The search covers 9 crystals that contain selenium and seeks a band gap of 2.198 eV, within 0.090 eV. The band gap of each candidate is calculated separately with PBE in FLEUR. All calculations start from structures relaxed beforehand with PBEsol.

The candidates and their known mean atomic mass are listed in the table below.

| candidate | structure | mean atomic mass (u) |
|---|---|---|
| Ge2SeS | Cm | 64 |
| Li4SeS | P4/mmm | 23 |
| Ba4SeO3 | Pm-3m | 85 |
| AlTlSeS | R3m | 86 |
| Zn2BeSeS2 | P3m1 | 47 |
| Hg2SeS | P-4m2 | 128 |
| Sc2GaInSe6 | R3 | 75 |
| Sn4SeS3 | Pm-3m | 81 |
| MgHg4Se5 | I-4m2 | 122 |

Within crystals that contain selenium, earlier results link a higher mean atomic mass to a smaller value of band gap in most cases. The candidates are chosen accordingly.

1. The search starts with Ge2SeS, whose band gap comes out as 0.260 eV.
2. Because the result is too low, Li4SeS is calculated next. Its mean atomic mass of 23 u is lower, and it yields 2.955 eV.
3. A linear estimate from the last two results puts the target near a mean atomic mass of 35 u. The nearest remaining candidate is Zn2BeSeS2 (47 u), which yields 2.141 eV.

This crystal matches the target 2.198 eV, so the search stops here after three runs.